Question: which of the 9 crystals of space group P4mm that contain oxygen has a density of 4.66 g/cm³, within 0.20 g/cm³? I calculate the density with PBEsol in Quantum ESPRESSO, one candidate at a time.

Known mean atomic mass of each candidate:

```
candidate  mean atomic mass (u)
TiGeO3                    33.70
CaZrO3                    35.86
BaTaNO2                   72.86
SrTaNO2                   62.91
Ca2TiSnO6                 34.27
Sr2ZrSnO6                 48.12
SnPbO3                    74.78
WSeO6                     44.85
CaTaNO2                   53.41
```

In earlier results for crystals of space group P4mm that contain oxygen, mean atomic masses and densities mostly rise together, a higher mean atomic mass with a higher density. That guides which candidate I try. First candidate: Sr2ZrSnO6. Its density comes out as 5.81 g/cm³. Since the value is too high, I pick Ca2TiSnO6, whose mean atomic mass is lower at 34.27 u. Result: 4.54 g/cm³. This is the crystal I was looking for, and the search ends after two runs.